We search 10 crystals of space group R3m for one with a minimum direct gap of 2.836 eV within 0.060 eV, calculating the minimum direct gap with r2SCAN+D4 in VASP for one candidate at a time.

We collect the volume per atom of the candidates, taken from earlier calculations, in the following table.

| candidate | volume per atom (Å³) |
|---|---|
| Al2Ga3N5 | 10.924 |
| GaS | 21.682 |
| Zn4CdSe2S3 | 21.701 |
| BiSbTe2S | 30.729 |
| InSbSe3 | 26.499 |
| InBiSe3 | 27.445 |
| Sb2Te2Se | 30.860 |
| ZnCdSe2 | 25.429 |
| Al2Ga3As5 | 22.561 |
| Al2Ga3P5 | 20.128 |

We rely on earlier results for crystals of space group R3m, in which a larger volume per atom mostly accompanies a smaller minimum direct gap, to select among the candidates.

Starting with GaS, we find a minimum direct gap of 2.293 eV.

Since the result is too low, the next candidate has a smaller volume per atom. For Al2Ga3P5 (20.128 Å³), we obtain 2.286 eV.

The calculation for Al2Ga3P5 runs against the rule of thumb and moves away from the target, so factors besides volume per atom play a role. We continue. To bring the value up, we select Al2Ga3N5, whose volume per atom of 10.924 Å³ is smaller, and obtain 2.849 eV.

This crystal meets the requirement, and no further candidates need checking.